The question is at which biaxial strain in the (100) plane the maximum zone-centre phonon frequency without LO shift of CuBSe2 (I-42d) comes to 576.86 cm⁻¹, within 2.00 cm⁻¹. It was answered by calculations with PET-OMat-S using UPET. Only the values -4.5, -3, -1.5 and 0 % can be sampled in the calculations.

A first run was made at 0 % and gave 565.75 cm⁻¹.

With the first run placed at the end of the range and its value found to be too low, the settings on one side were excluded. The calculation at -1.5 % followed and gave 577.82 cm⁻¹.

This lies within the tolerance, and the search was ended after two runs.